The task is to find, among 14 crystals that contain tin, one whose transverse speed of sound is 1.59 km/s, within 0.09 km/s. I calculate candidates one by one with SevenNet-l3i5 in SevenNet 0.13.0.

Earlier calculations give the mean nearest-neighbour distance for each candidate, listed below.

```
candidate   structure  mean nearest-neighbour distance (Å)
Si2GeSn5           Cm                                 2.65
Zn4CdSnO6          Cm                                 2.04
Mg4SnPbO8       F-43m                                 2.06
Cd2SiSnP4         I-4                                 2.38
CdSnP2          P-4m2                                 2.57
In2GeSnO6          R3                                 2.03
La2TiSnO6         R-3                                 2.11
CdCu2SnO4       P-3m1                                 1.93
Sn3PbSeS3        Immm                                 2.95
Pt3Sn      Cu3Au type                                 2.87
HfSiSn2O8        Immm                                 1.93
Si5SnC6          P31m                                 1.91
Ga2Pd3Sn2          Cm                                 2.63
CoNiSn8          C222                                 2.70
```

The choice follows a trend from earlier results for crystals that contain tin: a larger mean nearest-neighbour distance mostly comes with a lower transverse speed of sound.

1. I start with Mg4SnPbO8, which gives 3.05 km/s.
2. That is too high, so I take a crystal with a larger mean nearest-neighbour distance next: CdSnP2, whose mean nearest-neighbour distance is 2.57 Å. It gives 2.33 km/s.
3. The value is too high. Next is Pt3Sn, with a larger mean nearest-neighbour distance of 2.87 Å, and it gives 1.56 km/s.

This meets the target 1.59 km/s within the tolerance, and the search ends with this crystal.